I need the thickness of a film with (11-20) faces at which TaNbC (P3m1) has a mean nearest-neighbour distance of 2.1018 Å, with a tolerance of 0.0010 Å. To find it I ran PBEsol calculations in the unnamed plane-wave code at several settings. I can run the calculation at 4.7, 6.2, 7.8 and 9.3 Å and at no other setting.

A first calculation at 9.3 Å yields 2.1216 Å. The first run was at the end of the setting range, and its value was too high. With only one direction left, I moved to 7.8 Å, which gave 2.1106 Å. Since the change went the right way but fell short, the next setting is 6.2 Å, further along. Result: 2.1014 Å. The run at 6.2 Å gives 2.1014 Å and meets the target. In total I needed three runs.

I list the runs here in the sequence in which I carried them out.

| thickness (Å) | mean nearest-neighbour distance (Å) |
|---|---|
| 9.3 | 2.1216 |
| 7.8 | 2.1106 |
| 6.2 | 2.1014 |